### Locating a crystal with a chosen effective hole mass among crystals that contain scandium

We look for a crystal among 11 crystals that contain scandium whose effective hole mass is 1.920 mₑ, to within 0.060 mₑ. Each candidate is calculated separately with r2SCAN, using VASP 6.6.1. Earlier calculations already give the minimum direct gap for every candidate. These values are collected in the following table.

```
candidate,minimum direct gap (eV)
Sc3Al3Ga2N8 (Cm),2.045
LaScB2O6 (R-3),5.311
ScAgS2 (P3m1),2.304
Sc2GaN3 (P-3m1),2.383
YScGa2O6 (P-3m1),3.585
Sc2Al3In2N7 (R3m),1.956
Y3Sc4N7 (Cm),1.087
YSc2N3 (P-3m1),1.136
ScInS2 (R3m),1.765
YSc8Ga2InN12 (C2/m),0.916
ScPO4 (Cmmm),1.766
```

The choice is guided by earlier results for crystals that contain scandium. In those, crystals with a larger minimum direct gap mostly show a larger effective hole mass.

The first calculation, for YSc8Ga2InN12, gives 0.400 mₑ. That is too low, so a crystal with a larger minimum direct gap is next: YScGa2O6, with a minimum direct gap of 3.585 eV. It gives 1.191 mₑ. Since we are below the target, we move to a larger minimum direct gap. LaScB2O6, at 5.311 eV, gives 1.882 mₑ. That meets the target of 1.920 mₑ, so the search stops with this crystal.